Screening crystals that contain gallium for a target estimated Vickers hardness

Question: which of 11 crystals that contain gallium reaches an estimated Vickers hardness of 8.2 GPa, to within 0.5 GPa? Candidates are run one after another with PBE in VASP. Earlier calculations give the mean nearest-neighbour distance of each candidate, listed below.

```
candidate     structure  mean nearest-neighbour distance (Å)
GaAlN2            P-4m2                                 1.92
GaB3P4            P-43m                                 2.06
AlGa2SbAs2        I-4m2                                 2.53
GaBSbAs             R3m                                 2.25
Al2GaInN4         P-4m2                                 1.96
GaInSbP            Pmm2                                 2.56
Al3GaIn2P6         P31m                                 2.41
Al2Ga2SbAs2P       Amm2                                 2.46
Ga4AsP3           P-43m                                 2.40
Al5GaAs5P          Pmm2                                 2.45
Al2GaAsP2          Imm2                                 2.40
```

The choice is guided by earlier results for crystals that contain gallium, where the estimated Vickers hardness is mostly lower when the mean nearest-neighbour distance is larger. The search begins with GaB3P4, at 16.7 GPa. Since that is too high, we pick Al2Ga2SbAs2P, whose mean nearest-neighbour distance is larger at 2.46 Å. Its result is 5.7 GPa. The result is below the target, so the next candidate should have a smaller mean nearest-neighbour distance. Ga4AsP3, with 2.40 Å, comes out at 7.3 GPa. Too low. We move to a smaller mean nearest-neighbour distance and try GaBSbAs (2.25 Å), which gives 8.4 GPa. This crystal is the one we were after, and the search ends.